# Finding the share of Ge replaced by C that gives Ge (diamond) a desired transverse speed of sound

Calculations with PET-OMAD-S in UPET are used to determine the share of Ge replaced by C at which Ge (diamond) reaches a transverse speed of sound of 3.651 km/s, allowing a deviation of 0.400 km/s. Calculations are available only at 0, 37.5, 50, 87.5 and 100 %, so the answer can be given only in terms of these settings.

Starting at 100 %, the first run returns 11.514 km/s.

With the first run at one end of the range producing a value that was too high, only settings lying on one side were left to examine. Of these, 50 % came next, and the result was 4.893 km/s.

The last two runs, joined by a straight line, suggest that the target lies at about 41 %. The next run therefore uses 37.5 %, the nearest setting available, and gives 3.893 km/s.

No further calculation is required, as this result already lies within the tolerance.